At which biaxial strain in the (0001) plane does the band gap of LiNbO2 (P6_3/mmc) come to 1.664 eV, within 0.005 eV? This is answered with PBE in VASP. The calculations cover only the settings -0.5, 0, +0.5 and +1 %.

At 0 %, the first run gives 1.633 eV. This is below the target. A second run, at +1 %, is needed to find the direction. It gives 1.570 eV. A straight line through the last two points crosses the target at about −0.49 %. The run at −0.5 %, the nearest setting, gives 1.667 eV. This meets the target of 1.664 eV within the tolerance. The search is complete.